At what biaxial strain in the (001) plane does the band gap of Ge4SnTe5 (Cm) reach 0.43 eV, to within 0.01 eV? Calculations with r2SCAN in GPAW answer the question. The choice is limited, as the calculations can be carried out only at -1.2, 0, +1.2 and +2.4 %.

The first run, at 0 %, gives 0.50 eV.

Too high, then. Since one result says nothing about the direction of change, a further run follows at -1.2 %, producing 0.43 eV.

This falls within the tolerance of the target, and the search ends after two runs.